## Locating a crystal of required band gap among crystals of space group C2

The task is to find, among 14 crystals of space group C2, one with a band gap of 6.105 eV ± 0.200 eV. The candidates are calculated one after another with HSE06@PBE in GPAW 26.7.0. The crystal structures were relaxed beforehand with r2SCAN. Known mean atomic masses of the candidates:

```
candidate      mean atomic mass (u)
Si6GeSnO16                       26
Zr4Se7S                          79
GeC3O8                           20
ZnAl4CdSe8                       66
Ge2SnS6                          51
Zn2Ge2AsP3                       55
Al2B3As5                         46
ZnIn4CdSe8                       91
Al2B3Sb5                         70
Si3Sn3N8                         39
Si3C2O10                         18
ZnGa4CdSe8                       78
TaNb3N4                          64
Mg2Cd2HgTeSe4                    92
```

For crystals of space group C2, earlier results suggest that a higher mean atomic mass usually comes with a smaller band gap, so the choice follows that trend.

1. The search begins with Mg2Cd2HgTeSe4, and the result is 1.724 eV.
2. The value is too low. Moving to a lower mean atomic mass, we calculate Si3Sn3N8, whose mean atomic mass is 39 u, and obtain 2.607 eV.
3. This is too low, so a crystal with a lower mean atomic mass is taken next: Si3C2O10, with 18 u. It gives 7.784 eV.
4. A straight line through the last two results puts the target at a mean atomic mass of about 25 u. Of the remaining candidates, Si6GeSnO16 comes nearest (26 u) and gives 5.984 eV.

The search ends here after four runs: this crystal meets the target.